At which biaxial strain in the (001) plane does Fe2Co2N (P4/mmm) reach a strain normal to the plane of 1.053 %, within 0.100 %? Runs with PBE in VASP answer this. We can compute at -1.6, -0.8, +0.8 and +1.6 %, and at no setting in between.

At -0.8 % the result is 0.516 %. As a crystal that is stretched in a plane usually gets thinner across it, a value that is too low calls for a step toward -1.6 %. That run gives 1.052 %. This result is close enough to 1.053 %, and the search ends.